The task is to find the strain along [001] under uniaxial stress at which the density of Ba3Ti2SnO9 (P4/mmm) reaches 6.221 g/cm³, within 0.005 g/cm³. This is answered by calculations with PET-OMat-S in UPET. Only the settings -1.6, -0.8, 0, +0.8 and +1.6 % are available for the runs.

The search begins at 0 %, where the result is 6.248 g/cm³. It is known that stretching a crystal usually lowers its density. As the value so far is too high, the next setting lies on the side this indicates, and the run at +1.6 % gives 6.200 g/cm³. Drawing a straight line through the last two points puts the target near +0.90 %. The next run is therefore made at +0.8 %, the nearest available setting, and gives 6.224 g/cm³. This result is acceptable within the tolerance, which ends the search.